This search looks for the biaxial strain in the (010) plane that gives Mg3Se2S (Cmc2_1) a volume per atom of 25.70 Å³, allowing 0.02 Å³. All runs are done in UPET 0.3.1 with PET-OMat-S. Runs are possible only at the following settings: 0, +0.5, +1 and +1.5 %.

At 0 %, the first calculation yields 25.58 Å³.

+0.5 % is chosen next because the value so far is too low and stretching a crystal usually gives it more volume. It gives 25.71 Å³. This meets the target of 25.70 Å³ within the tolerance, and the search is complete after two runs.